# Searching crystals of four elements for a target minimum optical phonon frequency

Goal: find among 10 crystals of four elements one with a minimum optical phonon frequency of 34.19 cm⁻¹ within 3.00 cm⁻¹. Candidates are calculated one after another using PET-OMat-S in UPET. Table of bulk moduli, one per candidate, from earlier calculations:

| candidate | structure | bulk modulus (GPa) |
|---|---|---|
| Al6GaSb2As5 | R3m | 59 |
| HfTaNbC3 | Imm2 | 276 |
| K2OsMoO6 | P4/mmm | 174 |
| BeCd4Te4Se | R3m | 39 |
| Ga2InSbAs2 | Imm2 | 49 |
| Al6CuIrMo | I4mm | 106 |
| Ta2WCN2 | P-6m2 | 333 |
| Mn2Ir2SiSn | Pmn2_1 | 107 |
| TiSnSe2S2 | Cm | 34 |
| MgZnCd2Se4 | I-4 | 47 |

Known trend for crystals of four elements: bulk modulus and minimum optical phonon frequency mostly rise together. The choice of candidates follows this.

K2OsMoO6 is calculated first. It gives 114.49 cm⁻¹. The result is above the target. BeCd4Te4Se has a lower bulk modulus (39 GPa) and is tried next. It gives 21.91 cm⁻¹. By a straight line through the last two points, the target lies at a bulk modulus of about 57 GPa. The next pick is Al6GaSb2As5 (59 GPa), which gives 34.50 cm⁻¹. This is the crystal the search was for. The search ends.